Calculations with r2SCAN in VASP 6.6.1 determine the pressure that brings the lattice parameter a of LaLuMgO4 (I4mm) to 3.788 Å within 0.005 Å. Of all settings, only 0, 3, 6, 9 and 12 GPa can be used for runs.

At 0 GPa: 3.815 Å. It is known that pressure usually shortens the lattice parameters. With the value too high, this favours 3 GPa, which gives 3.789 Å. The search is complete after two runs, as this result lies within tolerance.